## Which strain along [001] under uniaxial stress gives the target band gap for PtSnS4 (C2/m)

The question was at which strain along [001] under uniaxial stress the band gap of PtSnS4 (C2/m) reached 0.968 eV, within 0.007 eV. I answered it with calculations using rev-vdW-DF2 in CP2K. I used structures that had been relaxed beforehand with PBE+D3(BJ). The calculations could only be run at -1.5, 0, +1.5 and +3 %.

The first run, at +3 %, gave 0.821 eV. The result from the first run, made at an end setting, was too low. Because no setting existed past that end, the search could only continue in one direction, and 0 % gave 0.938 eV. The step was in the right direction but too small. Going further to -1.5 % gave 0.968 eV. That matched the target of 0.968 eV within the tolerance, so I stopped.